A wanted mean nearest-neighbour distance among crystals that contain germanium

I look for a mean nearest-neighbour distance of 2.69 Å, within 0.03 Å, among 11 crystals that contain germanium. Each candidate is calculated separately with PBEsol in VASP.

I already have the mean atomic mass for each candidate. It is listed here:

| candidate | structure | mean atomic mass (u) |
|---|---|---|
| Ge3Te2Se | I4/mmm | 92 |
| CaGe2 | R-3m | 62 |
| YGe3H3O6 | R3m | 31 |
| Si5Ge2Sn | P3m1 | 51 |
| Fe6SiGeSn | P-6 | 62 |
| Cu4GeTe5 | R-3m | 96 |
| GeSnO3 | cubic perovskite | 48 |
| Ge3SnO8 | C2/m | 39 |
| Ni3IrSi3Ge | Pm | 66 |
| In2GeO2 | C2/c | 67 |
| V4GeSn3H4 | P-6m2 | 53 |

For crystals that contain germanium, I know from earlier results that the mean nearest-neighbour distance is mostly larger when the mean atomic mass is higher. I pick candidates accordingly.

First candidate: In2GeO2. Result: 2.11 Å. Below target. The next choice is Cu4GeTe5, with a higher mean atomic mass of 96 u, giving 2.71 Å. That is the crystal sought. I needed two runs to find it.